Target band gap for SiSe2 (P3_121): scan of biaxial strain in the (0001) plane

Which biaxial strain in the (0001) plane gives SiSe2 (P3_121) a band gap of 1.39 eV within 0.01 eV? Runs with PBEsol in VASP answer this. Of all settings, only -1, -0.5, 0, +0.5 and +1 % can be used for runs.

Starting at 0 %, the result is 1.42 eV. The result is too high, but a single run does not give the direction. At +0.5 %: 1.45 eV. A straight line through the last two results points to about -0.50 %. The nearest setting, -0.5 %, gives 1.38 eV. The search is complete after three runs, as this result lies within tolerance.